For GaInO3 (Cm), the biaxial strain in the (100) plane that brings the volume per atom to 12.606 Å³ within 0.010 Å³ was sought through calculations with PBE in VASP 6.6.1. No settings other than -3, -1.5, 0, +1.5 and +3 % can be used in the calculations.

At 0 %, the first calculation yielded 12.534 Å³.

Because stretching a crystal usually gives it more volume, a value that is too low indicates on which side the next setting should lie. Accordingly, +1.5 % was tried, with a result of 12.607 Å³. With this, the target was reached to within the tolerance after two runs in total.